Target: a minimum direct gap of 1.267 eV, within 0.080 eV, from a pool of 17 crystals of space group P3m1. Each run covers one candidate, using AM05 in VASP 6.6.1. Geometries were relaxed with PBE before the runs reported here. Each candidate's mean atomic mass is known beforehand and given below.

```json
[
  {"candidate": "LiInTeSe", "mean atomic mass (u)": 82},
  {"candidate": "MgCd2O3", "mean atomic mass (u)": 50},
  {"candidate": "AlIn2N3", "mean atomic mass (u)": 50},
  {"candidate": "ScGaN2", "mean atomic mass (u)": 36},
  {"candidate": "AlIn2AsP2", "mean atomic mass (u)": 66},
  {"candidate": "ZrSiC2", "mean atomic mass (u)": 36},
  {"candidate": "LiYTeSe", "mean atomic mass (u)": 76},
  {"candidate": "ZrSi7C8", "mean atomic mass (u)": 24},
  {"candidate": "HfSi7C8", "mean atomic mass (u)": 29},
  {"candidate": "SiGe", "mean atomic mass (u)": 50},
  {"candidate": "SiPbC2", "mean atomic mass (u)": 65},
  {"candidate": "Cd6SeS5", "mean atomic mass (u)": 76},
  {"candidate": "Mg3Zn3Cd2O8", "mean atomic mass (u)": 39},
  {"candidate": "Si7PbC8", "mean atomic mass (u)": 31},
  {"candidate": "Al3As2P", "mean atomic mass (u)": 44},
  {"candidate": "YScInN3", "mean atomic mass (u)": 48},
  {"candidate": "Mg6SeS5", "mean atomic mass (u)": 32}
]
```

The choice is guided by earlier results for crystals of space group P3m1: where the mean atomic mass is higher, the minimum direct gap is mostly smaller.

Starting from MgCd2O3, the calculated minimum direct gap is 0.323 eV. Below target, so we choose a lower mean atomic mass. HfSi7C8 (29 u) gives 1.229 eV. This crystal is the one sought, so the search ends after two runs.